Locating a chosen minimum direct gap among crystals of three elements

Calculations with HSEsol, carried out in the unnamed plane-wave code for one candidate after another, are used to find which of 10 crystals of three elements has a minimum direct gap of 1.25 eV within 0.20 eV.

Each candidate has a mean nearest-neighbour distance known from earlier calculations. These values appear in the following table.

```
candidate	structure	mean nearest-neighbour distance (Å)
AlCuO2	P6_3/mmc	1.855
TiSnO4	P2_12_12_1	1.932
SrNiCl6	R-3m	2.289
LaLuSe3	Pnma	2.786
SrNiF6	R-3m	1.860
InAgO2	R-3m	2.082
MgCdS2	P4/mmm	2.648
HfTiO4	P2_12_12_1	1.944
ZrSiO4	I4_1/amd	1.700
LaLuO3	Pnma	2.223
```

For crystals of three elements, earlier results link a larger mean nearest-neighbour distance to a smaller minimum direct gap in most cases. The choice of the next candidate follows this rule.

The search starts with InAgO2. Its minimum direct gap is 2.61 eV. Being too high, the value points to a larger mean nearest-neighbour distance. Accordingly, SrNiCl6 (2.289 Å) is calculated next, giving 1.33 eV. Here the target of 1.25 eV is met, and the crystal in question has been found after two runs.